The question here is at which biaxial strain in the (0001) plane the band gap of ScAl2Ga3N6 (P31m) reaches 3.066 eV, within 0.020 eV. We'll answer it with SCAN calculations in VASP. The geometries come from an earlier relaxation with PBEsol. The runs are limited to -0.5, 0, +0.5 and +1 %, with nothing in between.

Our first run is at 0 %, and it comes out at 3.170 eV. We're over the target. To see which way things go, we try −0.5 %, and that gives 3.272 eV. The linear estimate from the last two runs puts the target at about +0.51 %. At +0.5 %, the nearest option, we get 3.057 eV. This is close enough to 3.066 eV, within the tolerance, so the search is done after three runs.